At which strain along [100] under uniaxial stress does the volume per atom of CaCoO2 (P4/mmm) reach 12.238 Å³, within 0.008 Å³? We answer this with rigid-ion Morse calculations in LAMMPS. Runs can be performed at -1.6, -0.8, +0.8 and +1.6 %, but not at any intermediate setting.

Our first run is at -1.6 % and gives 12.122 Å³.

Because stretching a crystal usually gives it more volume, a value that is too low points toward +0.8 %. That run gives 12.238 Å³.

The result falls within the tolerance, and no further runs are needed.